### Strain along [100] under uniaxial stress needed for the target minimum direct gap of W3MoS8 (Imm2)

Goal: the strain along [100] under uniaxial stress at which the minimum direct gap of W3MoS8 (Imm2) reaches 1.43 eV, within 0.01 eV. Calculations with PBE+D3(BJ) in VASP 6.6.1 answer this. Calculations can be run at -3, -2, -1 and 0 % and at no other settings.

Run 1 at 0 % gives 1.52 eV. Since the first run, at an extreme setting, came out too high, settings on only one side are left. Next: −1 %, giving 1.49 eV. A linear estimate from the last two runs puts the target near −3.0 %. We run at −3 %, the closest available setting, and get 1.43 eV. 1.43 eV at −3 % meets the target of 1.43 eV. Total: three runs.